Goal: find one of 13 films with (11-20) faces with an ionisation energy of 7.6 eV, within 0.1 eV. Candidates are calculated one by one with HSE06@PBE in GPAW. Before these calculations, all structures had been relaxed with PBEsol.

Earlier calculations provide the band gap for all candidates, as listed here.

| candidate | crystal structure | film | band gap (eV) |
|---|---|---|---|
| YAlO3(11-20) | R-3c | 5.3 Å | 5.66 |
| MgZnS2(11-20) | R3m | 7.8 Å | 3.99 |
| Si2Ge(11-20) | P-3m1 | 7.8 Å, H-capped | 1.83 |
| Mg2SeS(11-20) | R-3m | 3.8 Å | 2.83 |
| ZnCd2Te2Se(11-20) | P3m1 | 6.6 Å | 2.25 |
| AlGa2As3(11-20) | – | 8 Å, As at the surface | 1.68 |
| CdZnS2(11-20) | R3m | 5.9 Å | 3.07 |
| NaBiSe2(11-20) | R3m | 4.9 Å | 2.08 |
| Na2Li2TeSe(11-20) | R3m | 11.8 Å | 2.99 |
| CdPbSeS(11-20) | R3m | 6.1 Å | 2.73 |
| Tl3AsSe3(11-20) | R3m | 14.6 Å | 1.34 |
| GeSnTeSe(11-20) | R3m | 6.3 Å | 0.70 |
| NaLiCl2(11-20) | R-3m | 5.6 Å | 5.61 |

For films with (11-20) faces, earlier results link the two properties. Those with a larger band gap mostly have a higher ionisation energy. The next candidate is chosen on this basis.

First we calculate NaLiCl2(11-20). The ionisation energy is 7.2 eV. Too low. We pick a candidate with a larger band gap, YAlO3(11-20) (5.66 eV). The result is 7.6 eV. This crystal is the match. The search took two runs.